Screening crystals that contain phosphorus for a target elastic constant C44

This search goes through 8 crystals that contain phosphorus one at a time, calculating the elastic constant C44 with PET-OMAD-S in UPET 0.3.1, until one reaches 40.69 GPa within 1.00 GPa.

The table below gives the mean nearest-neighbour distance of every candidate, taken from earlier calculations.

| candidate | structure | mean nearest-neighbour distance (Å) |
|---|---|---|
| AlIn3Sb3P | P3m1 | 2.67 |
| GaIn2P3 | I-4m2 | 2.46 |
| Al2GaAsP2 | I-4m2 | 2.38 |
| Ca2TiGeP4 | I-4 | 2.47 |
| ZnBeGeSnP4 | I-4 | 2.25 |
| SrFe2P2 | I4/mmm | 2.37 |
| In4AsP3 | I-42m | 2.56 |
| In4SbAs2P | I-42m | 2.61 |

The choice is steered by earlier results for crystals that contain phosphorus, in which mean nearest-neighbour distance and elastic constant C44 mostly move in opposite directions, a larger mean nearest-neighbour distance going with a lower elastic constant C44. First up is AlIn3Sb3P, which gives 19.54 GPa. Too low. Moving to a smaller mean nearest-neighbour distance, we try In4AsP3 (2.56 Å), which gives 40.80 GPa. This is the crystal we were looking for, so the search stops here.